We search 8 crystals of space group P2_1/m for a transverse speed of sound of 1.91 km/s. The tolerance is 0.08 km/s. Candidates are calculated one after the other with PET-MAD-S 1.6 in UPET 0.3.1.

The table lists the mean atomic mass of each candidate, which is already known.

```json
[
  {"candidate": "Si5Sn", "mean atomic mass (u)": 43},
  {"candidate": "NbMoTe3", "mean atomic mass (u)": 114},
  {"candidate": "Sb2Te2S", "mean atomic mass (u)": 106},
  {"candidate": "Al2AsP", "mean atomic mass (u)": 40},
  {"candidate": "BaSrZn2N2F2", "mean atomic mass (u)": 53},
  {"candidate": "Ba2ZnAsN", "mean atomic mass (u)": 86},
  {"candidate": "HfTiGe2", "mean atomic mass (u)": 93},
  {"candidate": "Ba2HI2F", "mean atomic mass (u)": 91}
]
```

Among crystals of space group P2_1/m, those with a higher mean atomic mass mostly have a lower transverse speed of sound, according to earlier results. The search uses this trend.

We start with Sb2Te2S. It gives 1.49 km/s. Since this is too low, a crystal with a lower mean atomic mass is taken next: Ba2HI2F, with a mean atomic mass of 91 u, which gives 1.73 km/s. By a straight line through the last two points, the target lies near a mean atomic mass of 80 u. We take Ba2ZnAsN, with 86 u, and obtain 2.16 km/s. The search found no matching crystal. Judging by the results and the guiding rule, the wanted mean atomic mass lies between 86 u and 91 u. The untried candidates all fall outside these limits. Of the computed crystals, Ba2HI2F came nearest, at 1.73 km/s.